The question here is at which biaxial strain in the (001) plane the in-plane stress of FeHSe2 (Pnnm) reaches -2.10 GPa, within 0.40 GPa. We answer it with PBE calculations in VASP. Only a fixed set of settings is available for runs, namely -2, -1, +1 and +2 %.

Our first run is at -2 %, with a result of -4.13 GPa. We know that more stretching needs more tensile stress. With the current value too low, that points toward +1 %, which comes out at 1.74 GPa. Drawing a straight line through the last two results puts the target near -1.0 %. We run the closest setting, -1 %, and get -1.96 GPa. With that, the result is inside the tolerance and no further runs are needed.